The question here is which of 12 crystals of space group P2_1/c reaches an effective hole mass of 0.53 mₑ, give or take 0.10 mₑ. We calculated the effective hole mass one candidate at a time, using PBE in SIESTA. We start from the minimum direct gaps of the candidates, which were calculated before:

```
candidate	minimum direct gap (eV)
La2ScInO6	3.5
YTaO4	3.8
ScTaO4	3.6
BaPO3	5.3
PbSe2O5	2.4
HfSnO4	2.0
HfSe2O6	4.1
BaSnO2	1.8
LaCuS2	1.3
PbS2O5	3.3
MgGeN2	2.1
HfSiO4	3.0
```

Earlier results for crystals of space group P2_1/c show that those with a larger minimum direct gap mostly have a larger effective hole mass. We used this to guide which candidate to try. We started with BaPO3, which gives 3.28 mₑ. This is higher than we want, so we went to PbSe2O5, whose minimum direct gap of 2.4 eV is smaller. We get 1.50 mₑ. Since this is too high, the next candidate should have a smaller minimum direct gap. We chose LaCuS2 (1.3 eV) and got 0.50 mₑ. This matches 0.53 mₑ within the tolerance, so the search is over.